## A search of crystals of four elements for a given formation energy

Which of 14 crystals of four elements has a formation energy of -2.910 eV/atom, within 0.100 eV/atom? The formation energy is calculated for one candidate at a time with MACE-MPA-0+D3(BJ) in MACE.

Before the search starts, the mean nearest-neighbour distance of the candidates is already available from earlier calculations. The values are collected here.

| candidate | mean nearest-neighbour distance (Å) |
|---|---|
| Cd4Pb2SeS5 (P3m1) | 2.626 |
| K2LaLuTe4 (C2/m) | 3.167 |
| Sc2TaNbO8 (Cm) | 1.946 |
| Ce2SnPbO6 (R3) | 2.255 |
| TaNbAl2O8 (P2) | 1.905 |
| Zn3BeCd4Se8 (Pm) | 2.450 |
| YScAl2N4 (P4mm) | 1.973 |
| BaSrZr2O6 (R3m) | 2.236 |
| Ga2SiGeO7 (Cm) | 1.735 |
| BaSrZr2O6 (P4/mmm) | 2.267 |
| Zn2CdSnO4 (Imm2) | 2.075 |
| NiPtRu2Ge4 (Pm) | 2.433 |
| Zn2Sn2As3P (C2) | 2.445 |
| BaSc2TiO6 (R32) | 1.989 |

Earlier results for crystals of four elements show that those with a larger mean nearest-neighbour distance mostly have a higher formation energy. This guides the choice of the next candidate. We start with Sc2TaNbO8. Its formation energy comes out as -3.280 eV/atom. Because the last result falls short of the target, BaSc2TiO6 is taken next for its larger mean nearest-neighbour distance of 1.989 Å. Its result is -3.234 eV/atom. Since the value is too low, the next crystal should have a larger mean nearest-neighbour distance. The choice is Zn2CdSnO4, at 2.075 Å, and it yields -1.177 eV/atom. The search is concluded at this step. Given the rule that guided it and the values obtained, the mean nearest-neighbour distance sought lies between 1.989 Å and 2.075 Å. Among the candidates that have not been tried, there is none in this range. For comparison, the closest result was that of BaSc2TiO6, at -3.234 eV/atom, after three runs in total.